GPAW calculations with PBEsol guide the search. The target is a volume per atom of 13.305 Å³ for Ti2CoCu (P4/mmm), within 0.006 Å³. We vary the strain along [100] under uniaxial stress. Only a fixed set of settings is available: -2, -1, 0, +1 and +2 %.

The search starts at 0 %, with a result of 13.273 Å³.

Physics points the way here: stretching a crystal usually gives it more volume. With the value too low, we pick +2 %. The result is 13.338 Å³.

Fit a straight line to the last two points. It predicts the target at about +1.0 %. At +1 %, the nearest setting, we obtain 13.305 Å³.

That is close enough to 13.305 Å³, and we stop here after three runs.